The question is: what share of O replaced by Cl brings the lattice parameter c of KNbO3 (R3m) to 7.3416 Å, to within 0.0100 Å? The calculations use SevenNet-0 in SevenNet 0.13.0. Only the following settings can be used in a run: 0, 4.76, 8.33 and 16.67 %.

At 8.33 %, the first run gives 7.3007 Å. This is too low. One run does not show which direction to go, so a second run is made at 0 %. It gives 7.1064 Å.

That step was in the wrong direction. A run at 16.67 %, on the other side, gives 7.3481 Å. The value is close enough to the target of 7.3416 Å, so no further run is needed. Interpolated between the runs, the setting that gives exactly 7.3416 Å is about 15.53 %.

The following table summarizes every run above, listed in the sequence in which it was done.

```
share replaced (%),c (Å)
8.33,7.3007
0,7.1064
16.67,7.3481
```